At which biaxial strain in the (001) plane does the density of Hf4Co4Si7 (I4/mmm) come to 8.803 g/cm³, within 0.010 g/cm³? Runs with SevenNet-0 in SevenNet 0.13.0 were made to find out. Runs were possible only at the following settings: 0, +1, +2 and +3 %.

The run at +1 % came first and gave 9.005 g/cm³. The value so far was too high. Since stretching a crystal usually lowers its density, the next run used +3 %, which gave 8.804 g/cm³. This was close enough to 8.803 g/cm³, and the search was closed after two runs.